For Bi2Sb4Te6Se3 (single layer) we seek the biaxial strain in its plane that brings its minimum direct gap to 1.221 eV, allowing a tolerance of 0.020 eV. The calculations are run with HSE06 in VASP. All geometries were taken from earlier relaxations with PBE. We are restricted to the settings 0, +1, +2 and +4 %, since runs are possible at these and at no others.

A first calculation at +4 % yields 0.868 eV.

With the first run made at a limit of the range and its value too low, settings on only one side are left for consideration. +2 % is selected next. The result is 1.096 eV.

The straight line through the last pair of points crosses the target at about +0.9 %, so the next run is at +1 %, the nearest setting. It yields 1.217 eV.

That result is close enough to the target of 1.221 eV, and the search ends after three runs.

Collecting the runs together in the order in which they were made gives the following table.

```
strain (%)  minimum direct gap (eV)
4                             0.868
2                             1.096
1                             1.217
```